Here I try to find, out of 14 films with (11-20) faces that contain arsenic, one whose electron affinity is 4.060 eV within 0.040 eV. Each candidate is calculated separately with PBE in VASP.

Earlier calculations provide the band gap for each candidate, as follows.

```
candidate           crystal structure    film  band gap (eV)
Ga2SbAs(11-20)                    R3m  10.6 Å           0.45
Ga5As3P2(11-20)                   R3m   4.0 Å           1.68
Ga4As3P(11-20)                    R3m  10.1 Å           0.88
Al2In3As4P(11-20)                 R3m   8.4 Å           1.18
Ga2In3AsP4(11-20)                 R3m   4.1 Å           1.79
Al2InSb2As(11-20)                P3m1   8.7 Å           0.89
Al5As2P3(11-20)                   R3m   4.0 Å           2.14
AlIn4As2P3(11-20)                 R3m   6.3 Å           0.65
In4SbAs3(11-20)                  P3m1  11.1 Å           0.59
Al2GaSbAs2(11-20)                P3m1   4.2 Å           1.66
Al5As3P2(11-20)                   R3m   6.0 Å           0.36
Ga3AsPN(11-20)                   P3m1   5.6 Å           0.81
GaIn2As2P(11-20)                 P3m1   6.3 Å           0.59
Al2Ga2InAs5(11-20)                R3m   6.2 Å           0.39
```

I chose candidates with this in mind: among films with (11-20) faces that contain arsenic, earlier results show that the electron affinity is mostly smaller where the band gap is larger.

1. I start with Al2In3As4P(11-20), whose electron affinity comes out at 3.955 eV.
2. The result is too low. I move to a smaller band gap and try Ga4As3P(11-20) (0.88 eV), which gives 4.122 eV.
3. A linear estimate gives a band gap of about 0.99 eV. The nearest remaining candidate is Al2InSb2As(11-20) with 0.89 eV, and its result is 3.974 eV.

The search ends here with no match. Judging by what I have computed and by the rule I followed, the band gap should lie between 0.88 eV and 0.89 eV. Among the candidates I have not yet tried, none lies there. Of all the crystals I did compute, Ga4As3P(11-20) came closest, with 4.122 eV.